Calculations with PBEsol in VASP 6.6.1 were made to find at which biaxial strain in its plane the film height of B2SbN (single layer) would come to 2.72 Å, with a tolerance of 0.01 Å. Calculations could be performed at 0, +0.75, +1.5 and +2.25 %, and at these settings alone.

At 0 %, the first calculation yielded 2.77 Å.
The first run used the extreme setting at one end of the available range, and its value was already too high. Only settings on one side of it could therefore bring the value down, and the next run used +0.75 %, which gave 2.72 Å.
This result met the target of 2.72 Å within the tolerance, which ended the search after two runs.